**Search over strain along [100] under uniaxial stress for a target volume per atom of Zr2SiGeO8 (I-4)**

We search for the strain along [100] under uniaxial stress that brings the volume per atom of Zr2SiGeO8 (I-4) to 10.189 Å³ ± 0.007 Å³, using rigid-ion Morse in LAMMPS. Runs are restricted to -3, -2, -1 and 0 %, with no intermediate settings possible.

The first run, at 0 %, gives 10.248 Å³. The current value is too high. It is known that stretching a crystal usually gives it more volume. Accordingly, -2 % comes next and yields 10.172 Å³. Since the target falls between the values at -2 % and 0 %, -1 % is tried next and gives 10.209 Å³. Between the neighbouring settings -2 % and -1 %, the result crosses 10.189 Å³, but neither setting lands within the tolerance. The nearest result is 10.172 Å³, at -2 %. Interpolating linearly between the two gives about -1.5 % for the target.